VRuO4 (P2_1/c): reaching a target mean nearest-neighbour distance by varying the biaxial strain in the (001) plane

Which biaxial strain in the (001) plane gives VRuO4 (P2_1/c) a mean nearest-neighbour distance of 1.933 Å? A result within 0.001 Å counts as a hit. Runs are made with PBEsol in SIESTA. The calculations can be done only at -2, -1, 0, +1 and +2 %.

A first run at 0 % gives 1.927 Å.

Our value is too low. It is known that stretching a crystal usually moves its atoms apart. This points to +1 % as the next setting. With +1 %, the value is 1.933 Å.

The tolerance is met. The search took two runs in total.